### Adjusting biaxial strain in the (0001) plane to reach a target volume per atom in GaInSbAs (P3m1)

For GaInSbAs (P3m1), we look for the biaxial strain in the (0001) plane that gives a volume per atom of 30.23 Å³ within 0.05 Å³. The volume per atom is calculated with PBE, using the unnamed plane-wave code. For this question, the set of allowed settings is fixed: -0.75, 0, +0.75 and +1.5 %.

We start at 0 %. The result is 29.87 Å³. At this point the result is too low. It is known that stretching a crystal usually gives it more volume. Applying this, the next setting is +0.75 %, and the run gives 30.21 Å³. This lies within the tolerance around the target, and the search is complete after two runs.